### Search among crystals that contain magnesium for a chosen electronic permittivity

r2SCAN calculations in the unnamed plane-wave code are used to find, among 9 crystals that contain magnesium, one with an electronic permittivity of 6.585. A result within 0.100 counts as a match. Candidates are calculated one by one.

Earlier calculations provide these values of the band gap:

| candidate | structure | band gap (eV) |
|---|---|---|
| BaMgSO | Cmcm | 3.022 |
| Mg2ZnHgTeS3 | Cm | 1.751 |
| CaMg5Se6 | Cm | 3.300 |
| MgCu2SiSe2S2 | Fmm2 | 1.670 |
| MgSnO3 | R-3 | 3.535 |
| Mg5CdTe6 | P31m | 2.726 |
| CaMgC4 | Cmmm | 2.277 |
| Mg2ZnHgTe3S | Cm | 1.455 |
| Mg4TeSe3 | Pm-3m | 1.854 |

Within crystals that contain magnesium, the electronic permittivity is mostly lower where the band gap is larger. Earlier results show this trend. It guides which candidate comes next.

1. MgSnO3 is calculated first. It gives 3.567.
2. This is too low. A crystal with a smaller band gap is next: MgCu2SiSe2S2, with 1.670 eV. It gives 6.589.

This crystal is the match. The search took two runs.